How the strain along [11-20] under uniaxial stress was adjusted to set the transverse strain of TiW2MoS8 (P3m1)

Our goal was a transverse strain of 0.63 %, within 0.06 %, for TiW2MoS8 (P3m1). The question was which strain along [11-20] under uniaxial stress gave this, and we found out by calculation with optB88-vdW in CP2K. We restricted ourselves to -3, -1.5, +1.5 and +3 %, because no calculations could be carried out at any other setting.

We began with a run at +3 %, which gave -0.60 %.

At this point the value was too low. We knew that a crystal that is stretched in one direction usually shrinks across it, so we chose -1.5 % as the next setting, on the side that this pointed to. It gave 0.32 %.

From the last two points, a straight line gave about -3.0 % for the target. The nearest available setting was -3 %. It gave 0.63 %.

That result fell within the tolerance of the target, and we ended the search after three runs.